# Finding a target maximum zone-centre phonon frequency without LO shift among crystals that contain aluminium

We are looking among 12 crystals that contain aluminium for one with a maximum zone-centre phonon frequency without LO shift of 432 cm⁻¹, give or take 20 cm⁻¹. Candidates are calculated one by one with SevenNet-0 in SevenNet. For each candidate, the volume per atom from earlier calculations is listed below.

| candidate | structure | volume per atom (Å³) |
|---|---|---|
| LuAlIn2O6 | P4/mmm | 12.98 |
| Al2NiCu | Cm | 12.81 |
| Al6NiCu4Ru | P2/m | 13.80 |
| Al2CoCu | Pmc2_1 | 12.67 |
| TaAl3 | I4/mmm | 15.99 |
| Sc2Al3InCd3O12 | Cm | 12.39 |
| Al4CoNiIr2 | Cmmm | 12.81 |
| AlInS3 | R3c | 19.83 |
| TaAlSn2O6 | Fm-3m | 12.16 |
| V4AlTe8 | F-43m | 27.48 |
| Al4AgPtRu2 | R-3m | 14.30 |
| Hf4AlGaC2 | P-6m2 | 16.78 |

Within crystals that contain aluminium, the maximum zone-centre phonon frequency without LO shift is mostly lower when the volume per atom is larger, based on earlier results. We lean on that here.

Starting with Al4AgPtRu2, we get a maximum zone-centre phonon frequency without LO shift of 281 cm⁻¹. We fell short, so the next pick has a smaller volume per atom. That is TaAlSn2O6, with 12.16 Å³, giving 869 cm⁻¹. From the last two runs, a linear estimate suggests a volume per atom near 13.75 Å³. Al6NiCu4Ru is closest among the rest at 13.80 Å³, and it comes out at 431 cm⁻¹. That matches the target of 432 cm⁻¹, and the search ends with this crystal.